# Which of the crystals of space group P-4m2 has the wanted density

The task is to pick from 9 crystals of space group P-4m2 one whose density is 6.2 g/cm³, to within 0.2 g/cm³. I run PBE calculations in VASP 6.6.1 for one candidate after another.

The table lists the mean atomic mass, which I already have for all candidates.

```
candidate  mean atomic mass (u)
Na3LaN2                      39
Ge3Te2O                      82
InAlSb2                      96
LiMgCl2                      26
ZnCdSe4S2                    70
Y2Si3O                       46
Cd4Se                       106
B4Cl                         16
ScSi5                        31
```

Among crystals of space group P-4m2, a higher mean atomic mass has mostly gone with a higher density in earlier results, and this guides my choice.

The first candidate is InAlSb2. Its density is 4.8 g/cm³.

Since that falls short, I pick Cd4Se, with the higher mean atomic mass of 106 u. Its result is 6.2 g/cm³.

This crystal is the answer, and I need no further candidates.